The ionisation energy of films that contain fluorine: a search for a wanted value

Among 10 films that contain fluorine, we look for one whose ionisation energy is 6.56 eV, to within 0.06 eV. Each candidate is calculated separately with PBE, using the unnamed code.

The table below summarizes the band gap of each candidate, taken from earlier calculations.

| candidate | crystal structure | film | band gap (eV) |
|---|---|---|---|
| SnF2(001) | P4_12_12 | 15.0 Å | 3.058 |
| NaHClF(11-20) | R3m | 6.1 Å | 4.776 |
| RbKY2F8(11-20) | – | 8 Å, Rb at the surface | 6.384 |
| Cs2TlMoF6(110) | Fm-3m | 6.8 Å | 1.159 |
| Au4N3F3(100) | C2 | 9.0 Å | 0.291 |
| Cd3Br2F4(111) | – | 10 Å, Br at the surface | 2.067 |
| SrClF(100) | P4/nmm | 10.4 Å | 5.151 |
| CsKY2F8(11-20) | – | 8 Å, Cs at the surface | 6.359 |
| Li2ClF(11-20) | P3m1 | 14.2 Å | 5.450 |
| AgHF2(10-10) | R-3m | 6.7 Å | 1.008 |

The choice is guided by what earlier results show for films that contain fluorine. Within this group, a larger band gap mostly comes with a higher ionisation energy. For CsKY2F8(11-20), the first crystal we calculate, the ionisation energy is 7.36 eV. Since the value is too high, the next candidate should have a smaller band gap. We take SrClF(100), with 5.151 eV, which gives 6.59 eV. That matches the target of 6.56 eV, so this is the crystal we wanted, and the search is complete after two runs.